### Screening films with (100) faces by ionisation energy

Among 9 films with (100) faces, which one has an ionisation energy of 5.5 eV (within 0.1 eV)? We compute candidates singly with PBE in VASP.

We start from the mean nearest-neighbour distance of the candidates, which earlier calculations provide and the following table shows.

\begin{tabular}{lrrr}
\hline
candidate & crystal structure & film & mean nearest-neighbour distance (Å) \\
\hline
GeSnO4(100) & Cmmm & 6.5 Å & 1.91 \\
Sc5InN6(100) & C2/m & 6.8 Å & 2.23 \\
KMgAs(100) & P4/nmm & 11.4 Å & 2.92 \\
InTe(100) & I4/mcm & 8.6 Å & 2.99 \\
Al2InAs2P(100) & Imm2 & 4.1 Å & 2.40 \\
ZrSiO4(100) & I-4m2 & 5.6 Å & 1.78 \\
Na2TeO3(100) & Pma2 & 15.9 Å & 2.06 \\
TiSiO4(100) & Cmmm & 9.4 Å & 1.79 \\
Al3As2P(100) & I-4m2 & 6.0 Å & 2.42 \\
\hline
\end{tabular}

Earlier results on films with (100) faces guide the search. In that group, crystals whose mean nearest-neighbour distance is larger mostly have a lower ionisation energy.

We start with KMgAs(100), which gives 3.6 eV. The value lies below the target, so the next candidate has a smaller mean nearest-neighbour distance: Al2InAs2P(100) at 2.40 Å, giving 5.5 eV. The answer is Al2InAs2P(100): its value of 5.5 eV meets the target of 5.5 eV after two runs.